Finding the biaxial strain in its plane that gives GeSb2Te2Se2 (single layer) a chosen minimum direct gap

At which biaxial strain in its plane does the minimum direct gap of GeSb2Te2Se2 (single layer) reach 0.554 eV, within 0.010 eV? RPBE calculations in GPAW answer this. The structures come from a prior relaxation with PBEsol. Runs are possible at -1.5, -0.75, 0, +0.75 and +1.5 %, and at no other setting.

The first run, at 0 %, gives 0.652 eV.

Since the value is too high and the direction unknown, we add a run at -1.5 %. It returns 0.750 eV.

A straight line through the last two runs reaches the target at about +1.50 %. The nearest available setting, +1.5 %, gives 0.556 eV.

We accept this result, since it falls within the tolerance around the target 0.554 eV. The search ends after three runs.